**Search over pressure for the maximum zone-centre phonon frequency without LO shift of Ni3Ge (Cu3Au type)**

Target: a maximum zone-centre phonon frequency without LO shift of 307.19 cm⁻¹ for Ni3Ge (Cu3Au type), to within 2.00 cm⁻¹. Variable: pressure. Calculations: r2SCAN, the unnamed code. Calculations are available only at 0, 4, 8 and 12 GPa.

At 0 GPa, the calculation yields 296.80 cm⁻¹. The value from the first run, taken at the outermost setting, was too low. This left one side of the range open, and 8 GPa was tried next, with the result 319.57 cm⁻¹. By a linear estimate from the two latest runs, the target lies at about 3.7 GPa. The run is made at 4 GPa, the nearest possible setting, and gives 308.57 cm⁻¹. This satisfies the tolerance for the target value 307.19 cm⁻¹, and the search ends after three runs.